# Finding the pressure that gives ZrNb2N3 (P-3m1) the wanted change in volume per atom

Using Quantum ESPRESSO 7.5 with PBEsol, I searched for the pressure at which the change in volume per atom of ZrNb2N3 (P-3m1) comes to −2.4 %, within 0.1 %. Calculations were possible at 2, 4, 6 and 8 GPa, and at no other settings.

The first calculation, at 6 GPa, gives −1.8 %. That's too high, and one run doesn't show which way to go, so the next is at 4 GPa. It gives −1.3 %. A linear estimate gives about 8.4 GPa. The closest available setting is 8 GPa, with −2.4 %. Close enough to the target of −2.4 %. Done after three runs.